A search of crystals that contain platinum by mean nearest-neighbour distance

The goal is to find which of 9 crystals that contain platinum has a mean nearest-neighbour distance of 2.3259 Å, within 0.0100 Å. The mean nearest-neighbour distance is calculated with MACE-MPA-0 in MACE 0.3.16, one candidate at a time.

The following table gives the mean atomic mass of each candidate, which is already known.

| candidate | structure | mean atomic mass (u) |
|---|---|---|
| Fe2NiCuPt4 | Pmma | 127 |
| MnFe2PtGe2 | P3m1 | 84 |
| CoNi2Pt3Si3 | P3m1 | 94 |
| NiPt | CsCl type | 127 |
| FeCo6Pt7 | P4/mmm | 127 |
| Ni7PtSi6Ge2 | Pm | 57 |
| CoPtSiGe | P4mm | 89 |
| La2AlPt4Si2Ge | P2_1/m | 121 |
| CoAgPtRu | Pmmm | 116 |

Among crystals that contain platinum, a higher mean atomic mass mostly goes with a larger mean nearest-neighbour distance. This is known from earlier results. It helps us choose the next candidate.

For the first run, I chose FeCo6Pt7. Its calculated mean nearest-neighbour distance is 2.6662 Å.

Since the value is too high, the search moves to a lower mean atomic mass. The next candidate is MnFe2PtGe2, with 84 u. It gives 2.4699 Å.

The last result is above the target. So I looked for a lower mean atomic mass. Ni7PtSi6Ge2 has a mean atomic mass of 57 u and gives 2.3170 Å.

This crystal meets the target. No further candidates need to be checked.